### A search among films with (100) faces for a chosen electron affinity

This search looks among 12 films with (100) faces for an electron affinity of 3.48 eV within 0.10 eV. Candidates are taken one by one, and each is calculated with PBE in SIESTA. All calculations start from structures previously relaxed with PBEsol.

The table below gives the band gap for each candidate, taken from earlier calculations.

```
candidate        crystal structure             film  band gap (eV)
Cs5Br4Cl(100)                 I4/m           11.3 Å            4.5
ZnGeN2(100)                 Pna2_1           10.9 Å            1.2
YSc2InN4(100)                I-4m2           11.6 Å            1.0
MgCuO2(100)                 Pmn2_1            6.6 Å            0.4
Ga2O3(100)                    C2/m            6.0 Å            2.2
Sr2ZrTiO6(100)                I4/m            5.6 Å            3.6
Si3GeSn2(100)                 Imm2  6.1 Å, H-capped            1.2
Zn4CdSe5(100)                I-4m2            4.0 Å            2.5
Y2O3(100)                     C2/m           11.3 Å            3.7
AlIn4As3P2(100)                 C2            9.4 Å            1.0
Si3Ge2C(100)                 I-4m2  7.3 Å, H-capped            0.5
Sc5InN6(100)                  C2/m           14.3 Å            0.1
```

Among films with (100) faces, a larger band gap has mostly gone with a smaller electron affinity in earlier results. This guides which candidate to try next.

The first candidate is AlIn4As3P2(100), and its electron affinity comes out as 3.31 eV.

Because the last result is too low, the next choice is Si3Ge2C(100), a crystal with a smaller band gap (0.5 eV). It gives 3.55 eV.

The result is within the tolerance, so this is the crystal we were looking for.